To find which of 9 point defects in crystals that contain iodine reaches a change in volume per atom of -2.407 % (within 0.100 %), candidates were run one by one with PBE+D3(BJ) in GPAW 26.7.0.

The table below lists the distance to the site's neighbours of each candidate, taken from earlier calculations.

| candidate | crystal structure | defect | mean distance to neighbours (Å) |
|---|---|---|---|
| Sb2SeSI2 | Pmn2_1 | Cd-doped, cell of 24 atoms | 2.7083 |
| NiIBr | R3m | Cl-doped, cell of 24 atoms | 2.4830 |
| SbSeI | Pnma | 12.5% Mg | 2.7679 |
| GaCuI4 | C2/m | 25% Si | 2.8800 |
| CuIBr | P-4m2 | S-doped, cell of 24 atoms | 2.1592 |
| RhAsI | P3m1 | Sn-doped, cell of 27 atoms | 2.6098 |
| AuI | P4_2/ncm | 25% Te, +3% biaxial strain in the (001) plane | 2.5667 |
| SnPb2I6 | P3m1 | Bi-doped, cell of 36 atoms | 3.1901 |
| BiSeI | Pnma | 25% As | 2.8071 |

Within point defects in crystals that contain iodine, the distance to the site's neighbours and the change in volume per atom have tended to rise together: those with a larger distance to the site's neighbours mostly have a larger change in volume per atom. This informs the choice. First up is BiSeI with 25% As, at -0.109 %. With the result too high, the search moves to S-doped CuIBr, whose distance to the site's neighbours is 2.1592 Å, a smaller value. It yields -2.470 %. That matches the target of -2.407 %, and the search ends after two runs.